Among 11 crystals of space group P-4m2, I want one whose maximum atomic spin moment is 1.485 μB, within 0.200 μB. I run PBEsol in the unnamed plane-wave code, one candidate after another.

Earlier calculations give the mean nearest-neighbour distance of each candidate:

| candidate | mean nearest-neighbour distance (Å) |
|---|---|
| Cd2Co3Ni3N2 | 2.050 |
| V3C2F | 2.079 |
| Sm2AgAuSb4 | 2.996 |
| TiTaO4 | 1.972 |
| TaVO4 | 1.980 |
| V2AgSb3 | 2.769 |
| ZnCuO2 | 1.953 |
| Gd2O3 | 2.284 |
| Mn3AgN | 2.073 |
| MnTlCuN2 | 2.133 |
| TiNbO4 | 1.959 |

My choice follows earlier results for crystals of space group P-4m2, in which the maximum atomic spin moment is mostly larger where the mean nearest-neighbour distance is larger.

Starting with TiTaO4: 0.522 μB. Too low a result was obtained, and the next candidate, MnTlCuN2, was picked for its larger mean nearest-neighbour distance of 2.133 Å. Its result is 2.206 μB. Linear estimate: the target lies near a mean nearest-neighbour distance of 2.064 Å. The closest remaining candidate is Mn3AgN (2.073 Å), which gives 2.498 μB. Against expectation, Mn3AgN ends up further from the target. Other things besides the mean nearest-neighbour distance matter. I carry on. A value above the target calls for a crystal with a smaller mean nearest-neighbour distance. The choice falls on TaVO4 (1.980 Å), which yields 1.494 μB. This crystal meets the target. Done after four runs.